The question in this part is which of 14 crystals of space group P3m1 that contain phosphorus has a formation energy of −0.115 eV/atom, within 0.010 eV/atom, where the formation energy is calculated for one candidate at a time with TPSS in VASP. Each candidate is listed below together with its mean atomic mass, which was known in advance.

| candidate | mean atomic mass (u) |
|---|---|
| In6SbP5 | 80 |
| AlGa2SbP2 | 58 |
| Al3Sb2P | 59 |
| AlSbAsP | 64 |
| Al3PN2 | 23 |
| GaInAsP | 73 |
| Ga6SbP5 | 58 |
| Al2Ga3InP6 | 47 |
| AlTlAsP | 84 |
| Al2InAsP2 | 51 |
| AlBiAsP | 85 |
| MgHg2AsP | 106 |
| AlInAsP | 62 |
| MgCd2AsP | 71 |

Previous results for crystals of space group P3m1 that contain phosphorus reveal a tendency for a higher mean atomic mass to accompany a higher formation energy, and the candidates were chosen with this in mind.

1. The first candidate is Al2Ga3InP6, whose formation energy comes out as −0.432 eV/atom.
2. The result is too low, which points to a higher mean atomic mass. The next candidate is therefore GaInAsP, with a mean atomic mass of 73 u, and it gives −0.220 eV/atom.
3. A straight line through the last two results puts the target at a mean atomic mass of about 86 u. Of the remaining candidates, AlBiAsP comes closest with 85 u, and it gives −0.114 eV/atom.

That is within the tolerance, which identifies this crystal as the one being searched for.